Setting the maximum zone-centre phonon frequency without LO shift of Si6GeC5 (P31m) by variation of shear strain between [1-100] and [0001]

Calculations with MACE-MPA-0, performed in MACE, were used to establish at which shear strain between [1-100] and [0001] the maximum zone-centre phonon frequency without LO shift of Si6GeC5 (P31m) came to 705.54 cm⁻¹ within a tolerance of 0.40 cm⁻¹. The calculations were restricted to 0, +1.5, +3 and +4.5 %, and no other settings were available.

Starting at 0 %, the calculation gave a value of 699.71 cm⁻¹.
Since the first run already lay at an end of the range and fell below the target, the remaining choices lay on a single side. The search moved to +3 %, where the result was 705.46 cm⁻¹.
The value was within the tolerance, so the search concluded after two runs.